**Finding the pressure that gives CoNi2Si6 (Immm) a chosen lattice parameter c**

r2SCAN calculations in VASP are used to find the pressure at which the lattice parameter c of CoNi2Si6 (Immm) equals 11.14 Å to within 0.01 Å. Runs are available at 0, 2.5, 5 and 10 GPa and at no other settings.

The search opens with a run at 0 GPa, which gives 11.31 Å. The value obtained so far is too high. Since pressure usually shortens the lattice parameters, the next run uses 2.5 GPa, which gives 11.26 Å. Drawing a straight line through the last two points puts the target near 8.5 GPa. We run the closest available setting, 10 GPa, and obtain 11.13 Å. That is within the tolerance, and the search stops here, after three runs in total.